### Finding a crystal with a target volume per atom among crystals of space group Pmm2

The task is to find a volume per atom of 27.34 Å³, within 0.40 Å³, among 12 crystals of space group Pmm2. Candidates are calculated one at a time using r2SCAN+D3(BJ) in VASP 6.6.1.

The known mean atomic mass of all candidates is listed in the following table.

| candidate | mean atomic mass (u) |
|---|---|
| Ta2ReMoS8 | 75.05 |
| ZnSn7O8 | 64.02 |
| SiGeBi2Cl2 | 98.26 |
| TaMo3S8 | 60.44 |
| AlB3P4 | 22.91 |
| SiGeSn2 | 84.53 |
| AlBP2 | 24.93 |
| TaMoSn2S8 | 64.23 |
| VW2MoS8 | 64.25 |
| SnPbO2 | 89.48 |
| GaB3PN3 | 21.89 |
| AlBAs2 | 46.91 |

The choice is guided by earlier results for crystals of space group Pmm2: where the mean atomic mass is higher, the volume per atom is mostly larger as well.

We begin with GaB3PN3, which gives 11.72 Å³.

The value is short of the target, so we pick SiGeBi2Cl2, whose mean atomic mass is higher at 98.26 u. The calculation gives 30.61 Å³.

From the last two results, a linear estimate points to a mean atomic mass of roughly 85.04 u. Among those left, SiGeSn2 is closest with 84.53 u. It returns 27.58 Å³.

This crystal falls within the tolerance and is therefore the match. The search took three runs.